Here we look for a crystal with a volume per atom of 12.62 Å³, within 0.30 Å³, among 10 crystals that contain oxygen. One candidate at a time is calculated with MACE-MPA-0 using MACE 0.3.16. The mean atomic mass of each candidate is already known, as listed in the table below.

| candidate | structure | mean atomic mass (u) |
|---|---|---|
| KYSn2O6 | Amm2 | 46 |
| MgSnO3 | R3c | 38 |
| Na2HgSiO4 | C222_1 | 42 |
| LiLa3Au2O6 | C2/m | 76 |
| NbSbO4 | Cmmm | 46 |
| SnO2 | fluorite | 50 |
| BaSrRuPbO6 | I-4 | 63 |
| TaBrO2 | P4/mmm | 73 |
| WMoO6 | Pmma | 47 |
| HfSi2GeO8 | Immm | 36 |

What do earlier results for crystals that contain oxygen tell us? Mostly, a higher mean atomic mass goes together with a larger volume per atom, and we will let this guide the choice.

As a first try, TaBrO2 gives 20.14 Å³. The value lies above the target. A crystal with a lower mean atomic mass is therefore next: Na2HgSiO4, whose mean atomic mass is 42 u. It gives 15.10 Å³. That is too high, so next is a crystal with a lower mean atomic mass: HfSi2GeO8, at 36 u. It gives 9.55 Å³. Using a straight line through the two latest results, the estimate is a mean atomic mass of about 39 u. Of the candidates left, MgSnO3 (38 u) is closest, and its result is 11.54 Å³. So far the search has not found a match. From the results and the rule that guided the search, the crystal we want should have a mean atomic mass between 38 u and 42 u, yet none of the remaining candidates falls in that range. The closest result came from MgSnO3, with 11.54 Å³.